# Finding the biaxial strain in the (001) plane at which MgGa4CdO8 (F-43m) reaches a given band gap

Question: which biaxial strain in the (001) plane gives MgGa4CdO8 (F-43m) a band gap of 2.59 eV, to within 0.01 eV? Runs with VASP at the rSCAN level settle it. These calculations use structures relaxed with PBE. The possible settings are -2, -1, 0, +1 and +2 %, and no others.

First result: 2.71 eV, at -2 %. Since the first run was already at an end of the range and came out too high, all remaining settings lie on one side. -1 % is next and gives 2.70 eV.

The last step went the right way but not far enough, so the next run is at 0 %. It gives 2.68 eV. Continuing in the same direction to +1 % gives 2.59 eV, since the last step was not enough. That meets the target: +1 % gives 2.59 eV, after four runs.